Selecting from crystals that contain arsenic by target band gap

Target: a band gap of 0.80 eV, within 0.10 eV, among 10 crystals that contain arsenic. Each candidate is calculated in turn using PBE+D4 in VASP 6.6.1. The crystal structures had been relaxed beforehand with PBE.

The candidates are listed below with their mean atomic mass, which is already known.

```
candidate           mean atomic mass (u)
AsH4F (P6_3mc)                     16.33
Li2Zn2AsP (R3m)                    41.76
AlBAs2 (R3m)                       46.91
GaInSbAs (P3m1)                    95.31
Al5As3P2 (R3m)                     42.16
AlAs (zinc blende)                 50.95
Na3AsS4 (P-42_1c)                  34.02
In6Sb3AsP2 (P31m)                  99.26
Mg4As2O9 (P-3c1)                   26.07
Ga3As2P (Imm2)                     65.00
```

Among crystals that contain arsenic, a higher mean atomic mass has mostly gone with a smaller band gap in earlier results. The choice follows this.

1. The search starts with AsH4F, which gives 4.94 eV.
2. Above target. Next is GaInSbAs, whose mean atomic mass is higher, at 95.31 u. It returns 0.00 eV.
3. The result falls short, so a lower mean atomic mass is tried: AlAs, at 50.95 u, gives 1.50 eV.
4. Drawing a straight line through the last two points gives a mean atomic mass of roughly 71.65 u. Nearest among the rest is Ga3As2P (65.00 u), yielding 0.59 eV.

Search closed without a match. On the results so far and the rule guiding the search, the wanted crystal should have a mean atomic mass between 50.95 u and 65.00 u, but none of the untried candidates falls within that range. The nearest result was that of Ga3As2P, at 0.59 eV.